Among 9 crystals of two elements, I look for one whose band gap is 1.9 eV within 0.1 eV. Each candidate gets its own G0W0@r2SCAN calculation in VASP. The crystal structures used here had been relaxed beforehand with rVV10. Below, each candidate is listed with its mean atomic mass, which I already have.

<table>
<tr><th>candidate</th><th>mean atomic mass (u)</th></tr>
<tr><td>GeTe (R3m)</td><td>100.1</td></tr>
<tr><td>PbS (rock salt)</td><td>119.6</td></tr>
<tr><td>V2O5 (P-1)</td><td>26.0</td></tr>
<tr><td>Ta2O5 (C2/m)</td><td>63.1</td></tr>
<tr><td>CdS (P3_221)</td><td>72.2</td></tr>
<tr><td>Nb2O5 (C2/m)</td><td>38.0</td></tr>
<tr><td>GeTe (rock salt)</td><td>100.1</td></tr>
<tr><td>ZnS (P6_222)</td><td>48.7</td></tr>
<tr><td>HgS (P3_221)</td><td>116.3</td></tr>
</table>

In earlier results for crystals of two elements, the band gap mostly went down when the mean atomic mass went up. This guides the search.

I start with PbS, which gives 1.1 eV. That is too low, so I take a crystal with a lower mean atomic mass next: GeTe (R3m), whose mean atomic mass is 100.1 u. It gives 0.9 eV. The rule of thumb fails for GeTe (R3m): its result is further from the target. So the mean atomic mass does not settle it, and I keep searching. Since the value is too low, a candidate with a lower mean atomic mass is chosen. Ta2O5 (63.1 u) gives 3.6 eV. Too high, so I move to a higher mean atomic mass and pick CdS (72.2 u). The result is 1.8 eV. This crystal meets the target, and I end the search.